The aim is to find which of 12 crystals of space group Amm2 has a minimum optical phonon frequency of 172.5 cm⁻¹, to within 6.0 cm⁻¹. The minimum optical phonon frequency is calculated for one candidate at a time with PET-MAD-S 1.6 in UPET.

The bulk modulus of each candidate is known from earlier calculations and is listed below.

```
candidate   bulk modulus (GPa)
MgCd2HgTe4                37.7
Mg4H7F                    57.6
In3BiAs3P                 51.6
Al2Ga2SbP3                69.0
MgCd2HgS4                 58.5
Al3SiB5                  161.4
TiNbAl4                  114.1
Pd2Pt4Si3                156.0
Ca2InAg                   33.2
Al11Ga                    82.3
MgCd2HgSe4                47.5
Ta2VCN2                  297.9
```

Earlier results for crystals of space group Amm2 show that those with a higher bulk modulus mostly have a higher minimum optical phonon frequency, and this guides the choice of candidates.

First to be calculated is Al2Ga2SbP3, with a minimum optical phonon frequency of 54.0 cm⁻¹.

The value falls short of the target, so the next candidate should have a higher bulk modulus. Al3SiB5, at 161.4 GPa, gives 134.3 cm⁻¹.

Since the result is below the target, Ta2VCN2 is chosen next for its higher bulk modulus of 297.9 GPa. Its result is 178.7 cm⁻¹.

No crystal meeting the requirement was identified. The results gathered so far, together with the selection rule, indicate a bulk modulus in the range 161.4 GPa to 297.9 GPa. There is no untried candidate in that range. Of the crystals examined, Ta2VCN2 came nearest, at 178.7 cm⁻¹.